### A target electron affinity among films that contain oxygen

We search 11 films that contain oxygen for an electron affinity of 2.1 eV within 0.1 eV, calculating each candidate separately with optB88-vdW in SIESTA 5.4.2. Before these calculations, we relax all crystal structures with r2SCAN. Earlier calculations give the band gap of each candidate, listed below.

\begin{tabular}{lrrr}
\hline
candidate & crystal structure & film & band gap (eV) \\
\hline
Sr2TiSnO6(100) & P4/mbm & 11.3 Å & 2.314 \\
Al4CO4(110) & Cmc2\_1 & 9.6 Å & 0.166 \\
Ba2MgSO6(110) & Fm-3m & 5.5 Å & 1.477 \\
Y2O3(0001) & P-3m1 & 17.4 Å & 4.307 \\
NbNiO4(001) & P2/c & 9.9 Å & 0.293 \\
YClO(100) & P4/nmm & 9.7 Å & 4.428 \\
MgHf2O5(001) & Cmcm & 5.2 Å & 3.424 \\
LaZnSbO(100) & P4/nmm & 8.4 Å & 0.605 \\
MgZnO2(010) & Pmc2\_1 & 22.4 Å & 1.818 \\
TaInO4(001) & P2/c & 7.8 Å & 2.550 \\
TaNO(001) & C2/m & 19.2 Å & 1.738 \\
\hline
\end{tabular}

In earlier results, films that contain oxygen whose band gap is larger mostly show an electron affinity that is smaller. The choice of candidates relies on this.

First, we calculate TaInO4(001) and obtain 4.1 eV. The result exceeds the target. We pick YClO(100), with a larger band gap of 4.428 eV, and obtain 1.6 eV. A linear estimate from the last two results places the target near a band gap of 4.052 eV. The closest remaining candidate is Y2O3(0001), at 4.307 eV, which yields 2.1 eV. This crystal reaches the target of 2.1 eV within the tolerance, and the search stops.